We search 8 crystals of two elements for one with an elastic constant C12 of 106.51 GPa (to within 5.00 GPa), calculating candidates one by one with PBEsol in VASP.

Earlier calculations give the volume per atom of each candidate, listed below.

```json
[
  {"candidate": "LiPt7 (Fm-3m)", "volume per atom (Å³)": 14.53},
  {"candidate": "SnC (wurtzite)", "volume per atom (Å³)": 15.91},
  {"candidate": "CaPt5 (P6/mmm)", "volume per atom (Å³)": 17.81},
  {"candidate": "Li3Ag (Fm-3m)", "volume per atom (Å³)": 16.16},
  {"candidate": "AuSn (NiAs type)", "volume per atom (Å³)": 22.54},
  {"candidate": "AgPt7 (Fm-3m)", "volume per atom (Å³)": 15.11},
  {"candidate": "Ni7Cu (Fm-3m)", "volume per atom (Å³)": 10.48},
  {"candidate": "InC (rock salt)", "volume per atom (Å³)": 13.54}
]
```

Among crystals of two elements, a larger volume per atom has mostly gone with a lower elastic constant C12 in earlier results. We use this to pick candidates.

1. The first result, for AgPt7, is 228.75 GPa.
2. The result is above the target. Next is CaPt5, with a larger volume per atom of 17.81 Å³, giving 131.65 GPa.
3. The value is above the target. The next candidate should have a larger volume per atom. AuSn has 22.54 Å³, and it gives 83.14 GPa.

The search closes here with no crystal found. Based on the results and the search rule, the wanted crystal should have a volume per atom between 17.81 Å³ and 22.54 Å³. No remaining candidate lies there, and the nearest value came from AuSn, with 83.14 GPa.